## Biaxial strain in its plane as a control on the band gap of NbReTe2S2 (single layer)

For NbReTe2S2 (single layer), we search for the biaxial strain in its plane that yields a band gap of 0.78 eV within 0.03 eV, running HSE06 calculations in VASP. A prior relaxation with PBEsol supplies the crystal structures for these calculations. Runs are available at 0, +1.2, +2.4 and +3.6 % and at no other settings.

Starting at 0 %, we find 1.31 eV. With the first run at the edge of the range and its value too high, every remaining candidate lies on one side. The search turns to +1.2 % and obtains 1.18 eV. We continue in the same direction to +2.4 %, since the last step did not go far enough. It gives 0.98 eV. Drawing a straight line through the two latest results puts the target near +3.6 %. At +3.6 %, the closest setting on offer, the result is 0.76 eV. This is within the tolerance of the target value, so the search ends.